The question is which of 11 crystals of three elements has a mean nearest-neighbour distance of 2.65 Å, within 0.04 Å. The mean nearest-neighbour distance is calculated with PET-OMat-S in UPET 0.3.1, for one candidate at a time.

The candidates and their known values of mean atomic mass are shown below.

| candidate | structure | mean atomic mass (u) |
|---|---|---|
| WMoO6 | Cmcm | 46.97 |
| Ti5CN4 | R-3m | 30.74 |
| KMgAs | P6_3mc | 46.11 |
| In2Cu3Ag3 | Pmm2 | 92.99 |
| Nb5C2N3 | P-6m2 | 53.06 |
| ScAlN2 | I4_1/amd | 24.99 |
| Co3Ni2Cu3 | P-6m2 | 60.60 |
| Si3Sn2C | Imm2 | 55.61 |
| ScPO4 | I4_1/amd | 23.32 |
| Rh2WO6 | P4_2/mnm | 53.96 |
| CoHSe2 | Cmcm | 54.47 |

For crystals of three elements, a higher mean atomic mass mostly goes with a larger mean nearest-neighbour distance. The search uses this as a guide.

The search begins with WMoO6, which gives 1.84 Å. This is too low. So the next candidate should have a higher mean atomic mass. It is In2Cu3Ag3, with a mean atomic mass of 92.99 u. It gives 2.78 Å. Since this is too high, Co3Ni2Cu3 is chosen next. Its mean atomic mass, 60.60 u, is lower. It gives 2.31 Å. The search ended without a match. From the results so far and the search rule, the wanted crystal should have a mean atomic mass between 60.60 u and 92.99 u. None of the untried candidates lies in that range. The closest result was that of In2Cu3Ag3, with 2.78 Å.